Finding the strain along [001] under uniaxial stress that sets the transverse strain of HfTiSi2Ge2 (C2)

This search looks for the strain along [001] under uniaxial stress at which HfTiSi2Ge2 (C2) has a transverse strain of -0.15 %, within 0.03 %. Each run uses r2SCAN in VASP. Runs are available only at -1.6, -0.8, +0.8 and +1.6 %.

Starting at -0.8 %, the calculation gives 0.16 %. So far the result is too high. Because a crystal that is stretched in one direction usually shrinks across it, the search moved to +1.6 %. That run gave -0.29 %. The last two runs, joined by a straight line, point to about +0.85 %. The next run is at +0.8 %, the nearest setting. It gives -0.15 %. This is within the tolerance of the target, so the search stops.